## A survey of crystals of three elements for a prescribed band gap

To find a crystal with a band gap of 1.5 eV, within 0.2 eV, among 12 crystals of three elements, the candidates are calculated successively with PBE in CP2K 2026.2. Relaxation of the crystal structures was carried out in advance with r2SCAN. Each candidate is listed below with its mean atomic mass, which does not need to be calculated.

| candidate | structure | mean atomic mass (u) |
|---|---|---|
| RuMoN | I-4m2 | 70 |
| ZrHfO4 | I4_1/a | 56 |
| Sr2OF2 | Cmmm | 46 |
| CaHf2O5 | Cmcm | 60 |
| ScAuSn | half-Heusler | 120 |
| InCuSn2 | P-6m2 | 104 |
| V5MoN6 | P-6m2 | 36 |
| LaSO | Cmce | 62 |
| Sn2Bi2O7 | Fd-3m | 70 |
| Al2SiO5 | P-1 | 20 |
| GaInTe2 | R-3m | 110 |
| LuAlO3 | R-3c | 50 |

In earlier results for crystals of three elements, the mean atomic mass and the band gap mostly move in opposite directions, those with a higher mean atomic mass having a smaller band gap. This serves as a guide to the choice.

For RuMoN, the first candidate, the calculation yields 0.0 eV.

The result lies below the target. A candidate with a lower mean atomic mass is therefore selected, namely LuAlO3, at 50 u, and its calculation yields 5.2 eV.

A straight line through the preceding two results meets the target at a mean atomic mass of approximately 64 u. The candidate closest to this is LaSO, with 62 u, and it yields 1.5 eV.

This crystal thus satisfies the criterion, and the search ends here.